Finding the share of Y replaced by Lu at which YB2 (P6/mmm) reaches a target mean nearest-neighbour distance

The question for YB2 (P6/mmm) is this: at which share of Y replaced by Lu does its mean nearest-neighbour distance come to 2.1545 Å, within 0.0030 Å? Calculations with PET-OMAD-S in UPET will tell us. We should keep in mind that runs are possible only at 0, 33.3, 66.7 and 100 %.

Starting at 33.3 %, we obtain 2.1199 Å. We are below the target and need a second point to see which way to go. At 100 % the calculation gives 2.0957 Å.

Since the last step took us away from the target, we try 0 %, on the opposite side, where the calculation gives 2.1559 Å. The result therefore lies close enough to the target of 2.1545 Å, and we stop after three runs.